In this example we search 9 crystals of space group P3m1 for a maximum atomic spin moment of 0.54 μB, allowing 0.06 μB, and we calculate the maximum atomic spin moment of one candidate at a time with PBE in CP2K. The starting point for these calculations was a set of structures already relaxed with PBE+D3(BJ).

Before starting, we list the density of states near the Fermi level of each candidate, which is known from earlier calculations.

```
candidate   DOS within 0.2 eV of the Fermi level (states/eV per atom)
ReWSe2S2                                                         0.48
Zr2VTe3Se3                                                       0.47
ReWTeSe3                                                         0.48
ReMoSe2S2                                                        0.47
VSnSe2S2                                                         0.40
Re2Te3Se                                                         0.89
Hf2VTe3Se3                                                       0.43
NbFeS4                                                           1.11
Ti2VTe3Se3                                                       0.50
```

For crystals of space group P3m1, earlier results suggest that the density of states near the Fermi level and the maximum atomic spin moment tend to move in opposite directions: a higher density of states near the Fermi level mostly comes with a smaller maximum atomic spin moment. This helps us choose among the candidates.

We start with Ti2VTe3Se3, whose maximum atomic spin moment comes out as 1.52 μB. Since the result is too high, Re2Te3Se comes next. Its density of states near the Fermi level of 0.89 states/eV per atom is higher. The calculation gives 0.53 μB. This crystal thus meets the target of 0.54 μB within the tolerance, and the search is complete after two runs.